# Finding the thickness of a film with (100) faces at which GaAlP2 (P-4m2) reaches a wanted electron affinity

We look for the thickness of a film with (100) faces at which GaAlP2 (P-4m2) has an electron affinity of 4.473 eV (to within 0.008 eV), using PBEsol in GPAW. We used structures previously relaxed at the PBE level. Runs can be performed at 5.8, 9.7, 13.6 and 17.5 Å, but not at any intermediate setting.

Our first run is at 17.5 Å and gives 4.355 eV.

A value that is too low at an end setting leaves only one direction open. Moving that way, we try 13.6 Å next and find 4.469 eV. This lies within the tolerance, which completes the search.